# Search for a target electron affinity among films that contain gallium

Which of 13 films that contain gallium has an electron affinity of 4.476 eV, to within 0.050 eV? The electron affinity is obtained candidate by candidate from PBE calculations in Quantum ESPRESSO. Values of band gap for the candidates, obtained in earlier calculations, are collected in the table below.

\begin{tabular}{lrrr}
\hline
candidate & crystal structure & film & band gap (eV) \\
\hline
AlGa2As2N(010) & Imm2 & 7.7 Å & 0.2 \\
Ga3AsPN(11-20) & P3m1 & 5.6 Å & 0.8 \\
GaInN2(11-20) & R3m & 6.8 Å & 0.8 \\
GaInSbAs(11-20) & P3m1 & 6.6 Å & 0.8 \\
GaAlSb2(11-20) & R3m & 4.4 Å & 1.2 \\
GaBiO3(001) & C2/m & 20.7 Å & 1.9 \\
GaCuSe2(110) & I-42d & 4.0 Å & 1.8 \\
AlGa2In3As3P3(10-10) & P31m & 12.3 Å & 1.0 \\
GaInS3(10-10) & R32 & 5.6 Å & 1.9 \\
Al2Ga3AsP4(11-20) & R3m & 3.9 Å & 2.0 \\
GaIn4As3P2(100) & Imm2 & 6.4 Å & 0.5 \\
AgGaS2(110) & I-42d & 4.1 Å & 2.4 \\
BaLaGaO4(100) & I4mm & 7.9 Å & 2.2 \\
\hline
\end{tabular}

In earlier work on films that contain gallium, crystals with a larger band gap were mostly found to have a smaller electron affinity. The search uses this tendency to select candidates.

The initial calculation, for GaInSbAs(11-20), yields 4.266 eV.

This is too low, so a crystal with a smaller band gap is taken next: GaIn4As3P2(100), whose band gap is 0.5 eV. It gives 4.509 eV.

This crystal thus meets the target of 4.476 eV within the tolerance and ends the search after two runs.